There are 14 crystals that contain tungsten to choose from, and the target is a maximum zone-centre phonon frequency without LO shift of 363 cm⁻¹, within 30 cm⁻¹. Each candidate gets its own PBE calculation in VASP 6.6.1. The table below lists the mean atomic mass of each candidate, known beforehand.

```
candidate	mean atomic mass (u)
HfWO5 (Pmn2_1)	63
Li2HfWO6 (C2)	47
TaW2 (P-3m1)	183
CoWSi2 (P4/mmm)	75
Cu5W (P6_322)	84
W3MoO12 (R-3)	52
WO3 (R-3c)	58
WMoN2 (P-6m2)	77
Ru2W (P-3m1)	129
WSiGe (Cmcm)	95
TiWN (P3m1)	82
RbSrLaWO6 (F-43m)	59
W3Mo (Fm-3m)	162
IrWO4 (Cmmm)	73
```

Earlier results for crystals that contain tungsten show that those with a higher mean atomic mass mostly have a lower maximum zone-centre phonon frequency without LO shift, which helps guide the choice. Starting with RbSrLaWO6, the calculation gives 831 cm⁻¹. Above the target, then. Next in line is Ru2W, chosen for its higher mean atomic mass of 129 u, and it gives 208 cm⁻¹. Since the value is below the target, WSiGe follows, its mean atomic mass of 95 u being lower. It returns 371 cm⁻¹. This crystal fits, and the search ends here.